Minimum direct gap across crystals of four elements: search for a target value

The goal is a minimum direct gap of 1.60 eV, with a tolerance of 0.10 eV. We go through 13 crystals of four elements one at a time and calculate the minimum direct gap with PBEsol in Quantum ESPRESSO 7.5. The table below collects the formation energy of the candidates from earlier calculations.

| candidate | structure | formation energy (eV/atom) |
|---|---|---|
| MgCdSeS | Pmm2 | -0.95 |
| YScIn2N4 | P4mm | -0.89 |
| ZrAl2PbO6 | P4/mmm | -2.60 |
| BaSc2HfO6 | I-42m | -3.29 |
| La2AlGaO6 | P4/mmm | -3.07 |
| Na2Mg2SbAs | Pmma | -0.56 |
| Zr2SiGeO8 | I-4 | -2.93 |
| Zn4SiGeO8 | I-4 | -1.84 |
| Al2GaInS6 | P-3m1 | -0.74 |
| SrAl2B2O7 | R32 | -2.89 |
| AlIn3Cu4O8 | C2/m | -1.38 |
| CdSnH2O4 | Pm | -1.37 |
| AlGaAsP | Cm | -0.42 |

The search draws on earlier results for crystals of four elements, which show that a higher formation energy mostly comes with a smaller minimum direct gap.

A calculation on SrAl2B2O7 opens the search and returns 4.72 eV. This is too high, so the next candidate has a higher formation energy: AlGaAsP, at -0.42 eV/atom. It gives 1.48 eV. The last two results suggest, by a linear estimate, a formation energy of about -0.51 eV/atom, so the next candidate is Na2Mg2SbAs (-0.56 eV/atom). Its result is 1.00 eV. The result for Na2Mg2SbAs moves away from the target, against the rule of thumb, so the formation energy does not decide the outcome alone. The search continues. To bring the result up toward the target, we choose a lower formation energy: MgCdSeS with -0.95 eV/atom, giving 1.56 eV. That identifies the crystal in question, which ends the search after four runs.